Using VASP and PBE, we sought the strain along [0001] under uniaxial stress at which the mean nearest-neighbour distance of Al3AsP2 (P3m1) comes to 2.3683 Å, with a tolerance of 0.0010 Å. The calculations are limited to -3.6, -2.4, -1.2 and 0 %.

Starting at 0 %, we obtain 2.3981 Å.
Because stretching a crystal usually moves its atoms apart, a result that is too high points to -1.2 %. That run gives 2.3876 Å.
A straight line through the last two runs reaches the target near -3.4 %. The nearest available setting, -3.6 %, gives 2.3682 Å.
That is within tolerance, so no further run is needed. The search took three runs.